The target is a density of 6.780 g/cm³, within 0.090 g/cm³. The candidates are 11 crystals that contain hafnium. Each is calculated in turn with r2SCAN+D3(BJ) in VASP. The following table shows the mean atomic mass for each candidate. These values are known in advance.

| candidate | structure | mean atomic mass (u) |
|---|---|---|
| HfWTe2Se2 | P-6m2 | 129 |
| ZrHf2TiSe8 | P-3m1 | 94 |
| HfSnTe3S | Pm | 119 |
| HfSnCl8 | P-1 | 58 |
| Hf2SnTeS5 | P3m1 | 85 |
| HfSeS | R3m | 97 |
| HfWSe2S2 | Pm | 97 |
| HfPtSe3S | P3m1 | 107 |
| ZrHf2Te2Se2S2 | C2 | 103 |
| HfMoS4 | R3m | 67 |
| HfPtS4 | P-3m1 | 84 |

The choice rests on earlier results for crystals that contain hafnium. There, a higher mean atomic mass mostly comes with a higher density.

The search begins with HfSnCl8. It gives 3.605 g/cm³. This is too low. So a crystal with a higher mean atomic mass comes next. That is HfPtSe3S, with a mean atomic mass of 107 u. It gives 7.793 g/cm³. A straight line through the last two results puts the target at a mean atomic mass of about 95 u. Among those left, ZrHf2TiSe8 comes nearest, at 94 u. It gives 6.395 g/cm³. The value is too low. We choose HfSeS, whose mean atomic mass is higher, at 97 u. It returns 6.815 g/cm³. The result meets 6.780 g/cm³. So this crystal is the answer.